The mean nearest-neighbour distance of MgZn5Te2S4 (P3m1) should come to 2.401 Å, give or take 0.001 Å. We vary the biaxial strain in the (0001) plane and compute the mean nearest-neighbour distance with PBEsol in VASP. The search is limited to 0, +1.5, +3 and +4.5 %. Runs at other settings are not possible.

We start at 0 %. The result is 2.397 Å. So far the result is too low. We know that stretching a crystal usually moves its atoms apart. This points to +1.5 %, which gives 2.403 Å. Neighbouring settings 0 % and +1.5 % bracket the target of 2.401 Å. Neither result is close enough. The nearer one is +1.5 %, with 2.403 Å. A straight line between them meets the target at about +1.0 %.